## Finding the pressure that gives NiPt3Si3Ge (Pm) a target lattice parameter a

The goal is the pressure that brings the lattice parameter a of NiPt3Si3Ge (Pm) to 5.47 Å, within 0.01 Å. We calculate with PBEsol in the unnamed plane-wave code. The data set contains runs at 0, 2.5, 5 and 7.5 GPa only.

At 0 GPa, the first calculation yields 5.49 Å.

The value so far is too high. Since pressure usually shortens the lattice parameters, the search moves to 2.5 GPa, which gives 5.47 Å.

This lies within the tolerance, so the search stops.